### Finding the biaxial strain in the (0001) plane at which AlAgS2 (P6_3/mmc) reaches a given minimum direct gap

This search looked for the biaxial strain in the (0001) plane that brought the minimum direct gap of AlAgS2 (P6_3/mmc) to 2.39 eV, with a tolerance of 0.01 eV, using r2SCAN in the unnamed code. Runs were possible only at the following settings: 0, +1, +2 and +3 %.

Starting at 0 %, the calculated value was 2.26 eV.

A value that was too low came from the first run, which had used the setting at the end of the range. The search therefore continued with +1 % on the only side left, and this run gave 2.39 eV. The tolerance was met at this point, and the search ended.